## Adjustment of biaxial strain in the (100) plane for a prescribed density of MgZnO2 (P-4m2)

The biaxial strain in the (100) plane at which the density of MgZnO2 (P-4m2) comes to 4.115 g/cm³, within 0.008 g/cm³, is sought. Calculations were performed with PBE in VASP. No settings other than -1.6, -0.8, 0, +0.8 and +1.6 % were considered in the calculations.

The search is started at −1.6 %, where 4.196 g/cm³ is obtained. The next run used 0 %, which gave 4.118 g/cm³. This setting was chosen on the side indicated by physics, since stretching a crystal usually lowers its density and the preceding value was too high. The target 4.115 g/cm³ is thereby reached within the tolerance, and no further runs were made.